There are 11 crystals that contain tin to choose from. We want one whose effective electron mass is 0.33 mₑ, to within 0.01 mₑ. The effective electron mass is calculated for each candidate in turn, with VASP at the SCAN level.

For each candidate, the band gap is known from earlier calculations. The table lists these values.

```
candidate      structure  band gap (eV)
SnO2              rutile            1.7
ScAuSn      half-Heusler            0.4
SiGeSn2O8           Pmmm            1.8
HfGe2SnO8           Cmmm            2.4
Mg3SiSn2N6          P31m            0.3
Si2SnPbO8           Cmmm            1.4
BaZr2SnO6           Amm2            3.6
Ba2TiSnO6         P4/mmm            2.9
ZrGe2SnO8           Cmmm            2.4
SnSiO4             F-43m            3.7
ThPdSn      half-Heusler            0.5
```

The choice is guided by earlier results for crystals that contain tin. They show that a larger band gap mostly comes with a larger effective electron mass.

The search begins with Mg3SiSn2N6, which gives 0.14 mₑ.

This is too low. So we pick a crystal with a larger band gap: SnO2, at 1.7 eV. It gives 0.21 mₑ.

Too low. We move to a larger band gap and try ZrGe2SnO8 (2.4 eV). The result is 0.32 mₑ.

This is the crystal the search was after. It took three runs to find it.